The search concerned MnBr2 (C2/m): at which pressure would its density be 4.81 g/cm³, within 0.03 g/cm³? It was carried out with rev-vdW-DF2 in VASP 6.6.1. Only the settings 0, 1.5, 3 and 4.5 GPa were open to calculation.

Starting at 0 GPa, the calculation gave 4.54 g/cm³.

The current result was too low. As pressure raises the density, the setting was moved to 1.5 GPa, where the value came out at 4.81 g/cm³.

The result was therefore close enough to the target of 4.81 g/cm³, and no further runs were made.